This section determines the biaxial strain in the (001) plane that gives La3YO6 (Pm) a volume per atom of 15.300 Å³, within 0.020 Å³, from PBEsol calculations in VASP. The available settings are limited to -3, -2, -1 and 0 %.

The first run, at −2 %, gives 15.054 Å³.

We know that stretching a crystal usually gives it more volume. As the present value is too low, the search continues with 0 % and obtains 15.292 Å³. At 0 %, the value of 15.292 Å³ lies within the tolerance, so the search stops here after two runs.